# The volume per atom of LiCl (wurtzite) as a function of strain along [0001] under uniaxial stress

Calculations with PBE, run in VASP 6.6.1, were set up to find the strain along [0001] under uniaxial stress at which the volume per atom of LiCl (wurtzite) reached 20.916 Å³, give or take 0.010 Å³. Only a fixed set of settings was available for the simulations: -0.8, 0, +0.8 and +1.6 %.

At -0.8 %, the starting point, the result was 20.848 Å³. The value so far was too low. Since stretching a crystal usually gives it more volume, the next run used +0.8 %, which gave 20.979 Å³.

Drawing a straight line through the two latest results suggested about +0.03 %. The nearest setting, 0 %, gave 20.912 Å³. That was close enough to 20.916 Å³, and the search ended after three runs.